At what strain along a shortest lattice vector under uniaxial stress is the minimum direct gap of Pt3SnSe6S2 (single layer) equal to 1.142 eV, within 0.010 eV? We settle this with PBE calculations in VASP. Keep in mind that the runs are limited to -1.6, -0.8, 0, +0.8 and +1.6 %.

The first run, at 0 %, gives 1.089 eV. Too low so far. A second run at -1.6 %, to learn the direction, gives 0.982 eV. From a linear estimate, the target should lie near +0.79 %. The closest setting available is +0.8 %, giving 1.136 eV. This lands close enough to 1.142 eV, and we stop.